Which of 9 crystals of the WC type has a Fermi velocity of 5.18 ×10⁵ m/s, within 0.30 ×10⁵ m/s? The Fermi velocity is calculated for one candidate at a time with LDA in FLEUR. All structures were taken from an earlier relaxation with PBE.

The table lists the known mean atomic mass of every candidate.

```
candidate  mean atomic mass (u)
GaP                          50
GaN                          42
HfV                         115
InNi                         87
HfGa                        124
AgRu                        104
AlAg                         67
NiAg                         83
MgHf                        101
```

In earlier results on crystals of the WC type, the Fermi velocity was mostly lower for those with a higher mean atomic mass. This trend guides the choice. We begin with HfGa. Its Fermi velocity comes out as 3.88 ×10⁵ m/s. This is too low, so the next candidate has a lower mean atomic mass: HfV, at 115 u. It gives 2.10 ×10⁵ m/s. Contrary to what its mean atomic mass suggests, the value for HfV moved away from the target. Factors other than the mean atomic mass matter, and the search goes on. Since the value falls short of the target, we pick InNi, with a lower mean atomic mass of 87 u. Its result is 5.07 ×10⁵ m/s. That matches the target of 5.18 ×10⁵ m/s, and the search among the crystals stops here.